**Adjustment of biaxial strain in the (010) plane to reach a specified mean nearest-neighbour distance for TiTaWMo (Cmm2)**

A target mean nearest-neighbour distance of 2.6878 Å for TiTaWMo (Cmm2), within 0.0040 Å, is approached by varying the biaxial strain in the (010) plane, with each run computed using PBE in CP2K 2026.2. Only the settings -1.6, -0.8, 0, +0.8 and +1.6 % were accessible to the calculations.

At -0.8 %, a value of 2.7130 Å is obtained. The current value was too high. Given that stretching a crystal usually moves its atoms apart, a run at -1.6 % was carried out, and 2.6900 Å was found. The tolerance is therefore satisfied, and the search was completed after two runs.